The question is which of 14 crystals that contain gallium has a Young's modulus of 54.1 GPa, within 8.0 GPa. The Young's modulus is calculated for one candidate at a time with PET-OMAD-S in UPET.

From earlier calculations, the formation energy of the candidates is as follows.

| candidate | structure | formation energy (eV/atom) |
|---|---|---|
| GaInSbP | Pmm2 | -0.135 |
| TiGa2Ag | P4/mmm | -0.326 |
| GaAgTeSe | P4/mmm | -0.160 |
| Al2GaAs2P | Cm | -0.428 |
| AlGa2In3As3P3 | Cm | -0.251 |
| GaInTe2 | P4/mmm | -0.245 |
| GaTlTeSe | Fmmm | -0.423 |
| Li2Ga2InAs | P3m1 | -0.257 |
| GaCuSe2 | I-42d | -0.455 |
| Sc2Al3GaN6 | C2/m | -1.362 |
| ScAlGa2N4 | Pm | -1.069 |
| MgBe9Ga2 | P-62m | 0.317 |
| ScAl6GaN8 | Pm | -1.382 |
| GaAuSiSe4 | I-4 | -0.353 |

Within crystals that contain gallium, those with a higher formation energy have in earlier results mostly shown a lower Young's modulus. The next candidate is chosen with this in mind.

The first candidate is Al2GaAs2P, whose Young's modulus comes out as 96.2 GPa. The value lies above the target. Choosing a higher formation energy, the next candidate is GaInTe2 at -0.245 eV/atom, giving 50.2 GPa. The crystal sought has thereby been found, after two runs in total.